# Finding the share of In replaced by Al that gives GaInSbAs (P2) a chosen mean nearest-neighbour distance

Suppose we need the mean nearest-neighbour distance of GaInSbAs (P2) to be 2.527 Å, within 0.003 Å. We find the share of In replaced by Al that achieves this by calculating with PBEsol in VASP at one setting after another. The available settings are 0, 33.3, 66.7 and 100 %. Any answer therefore has to be one of these values.

A first run at 33.3 % returns 2.556 Å. That is higher than we want. One run alone does not show which way the setting should change, so a second run follows at 66.7 %, giving 2.538 Å. A linear estimate from the last two runs puts the target at roughly 87 %. The nearest setting available is 100 %, and the run there yields 2.525 Å. This meets the target within the tolerance, and the search stops here. All together, three runs were made.